The aim is a mean nearest-neighbour distance of 2.3139 Å for Zn4SiSn3P8 (C2), within 0.0020 Å, by changing the share of Zn replaced by Cu. Each setting was calculated with PET-MAD-S 1.6, using UPET 0.3.1. Keep in mind that we can only run the calculations at 0, 25, 50, 75 and 100 %, so the answer has to be one of those settings.

At 0 %, the starting point, the result is 2.3624 Å. Starting at an extreme setting has a useful consequence here: the value was too high, so every remaining candidate lies on the same side. The next run used 50 % and returned 2.3283 Å.

A linear estimate from the last two runs suggests 71 %. I ran the nearest available setting, 75 %, and got 2.3132 Å. That is close enough to 2.3139 Å, so no further runs were needed.

Here are the same runs again as a table, in the order they were done.

| share replaced (%) | mean nearest-neighbour distance (Å) |
|---|---|
| 0 | 2.3624 |
| 50 | 2.3283 |
| 75 | 2.3132 |